Among crystals with the cubic perovskite structure, one crystal with the wanted elastic constant C11

Which of 10 crystals with the cubic perovskite structure has an elastic constant C11 of 130.03 GPa, within 4.00 GPa? The elastic constant C11 is calculated with PET-MAD-S 1.6 in UPET 0.3.1, one candidate at a time.

For each candidate, previous calculations provide the formation energy, as shown below.

```
candidate  formation energy (eV/atom)
MgAgF3                          −2.78
LiSrH3                          −0.59
KMgF3                           −3.60
ZnTlF3                          −2.38
BaCuF3                          −2.84
RbMgF3                          −3.57
CsPbI3                          −1.32
CsZnF3                          −2.77
MgAuF3                          −2.40
AuHgH3                           0.91
```

For crystals with the cubic perovskite structure, previous results indicate that the elastic constant C11 is mostly lower where the formation energy is higher. Candidates are chosen accordingly.

Starting with BaCuF3, the result is 110.77 GPa.

The result falls short of the target, so the search turns to a lower formation energy. With RbMgF3, whose formation energy is −3.57 eV/atom, the value is 131.64 GPa.

RbMgF3 meets the target with 131.64 GPa, after two runs.